### Picking a crystal with a set mean nearest-neighbour distance from crystals of space group P-43m

Which of 13 crystals of space group P-43m has a mean nearest-neighbour distance of 2.571 Å, within 0.030 Å? The mean nearest-neighbour distance is calculated for one candidate at a time, with PET-OMAD-S in UPET.

The candidates and their known values of the mean atomic mass are given below.

| candidate | mean atomic mass (u) |
|---|---|
| Cu3SbSe4 | 78.54 |
| Si4GeC3 | 27.63 |
| Li3VS4 | 25.00 |
| Si7Sn | 39.41 |
| MgZn3Se4 | 67.04 |
| SiGe4Pb3 | 117.53 |
| In7Au4Sn | 142.53 |
| Cu4ICl3 | 60.93 |
| Zn4SeO3 | 48.56 |
| AlGa3Bi4 | 134.01 |
| BeHg3Te4 | 140.15 |
| Mg3Cu3Bi4 | 109.95 |
| Zn4Te3O | 82.54 |

The choice here is guided by earlier results for crystals of space group P-43m: a higher mean atomic mass mostly comes with a larger mean nearest-neighbour distance.

For Li3VS4, the first candidate, the calculated mean nearest-neighbour distance is 2.256 Å.

This is too low, so a crystal with a higher mean atomic mass is tried next: Zn4Te3O, whose mean atomic mass is 82.54 u. It gives 2.271 Å.

Too low. A higher mean atomic mass should help, so AlGa3Bi4 (134.01 u) comes next and yields 2.742 Å.

Next comes SiGe4Pb3, whose mean atomic mass of 117.53 u is closest to the linear estimate of 115.32 u. Its result is 2.554 Å.

This is the crystal that was sought, and no further candidates need to be checked.